## Finding the biaxial strain in the (001) plane at which CdTe (zinc blende) reaches a given volume per atom

At which biaxial strain in the (001) plane would the volume per atom of CdTe (zinc blende) come to 34.2 Å³, within 0.1 Å³? This was determined by SCAN calculations in GPAW. The set of settings at which runs could be made was restricted to -2.4, -1.2, 0, +1.2 and +2.4 %.

Starting at +2.4 %, the calculated value was 35.0 Å³. The run left the value too high. As stretching a crystal usually gives it more volume, the setting was moved to +1.2 %, and the result was 34.8 Å³.

From the last two runs, a linear estimate placed the target near -2.4 %. The nearest available setting, -2.4 %, gave 33.9 Å³. A linear estimate from the last two runs put the target at about -1.2 %, so the next run was made at the nearest available setting, -1.2 %. It gave 34.2 Å³. The result lay close enough to the target of 34.2 Å³, so the search stopped here.

The runs are tabulated below in the order in which they were performed.

```
strain (%)  volume per atom (Å³)
2.4                         35.0
1.2                         34.8
-2.4                        33.9
-1.2                        34.2
```